The target for RuWO4 (Cmmm) is a strain normal to the plane of -0.621 %, within 0.080 %. The setting to find is the biaxial strain in the (010) plane, and PBEsol calculations in VASP are used for it. Keep in mind that runs are restricted to -2, -1, +1 and +2 %.

Run one is at +2 % and yields -0.792 %. The value so far is too low. Since a crystal that is stretched in a plane usually gets thinner across it, the next setting to try is +1 %. It gives -0.397 %. This search comes up empty. The results for +1 % and +2 %, which are next to each other, bracket -0.621 %, but neither is within the tolerance. +2 % gets closest, at -0.792 %. A straight line between them crosses the target at roughly +1.6 %.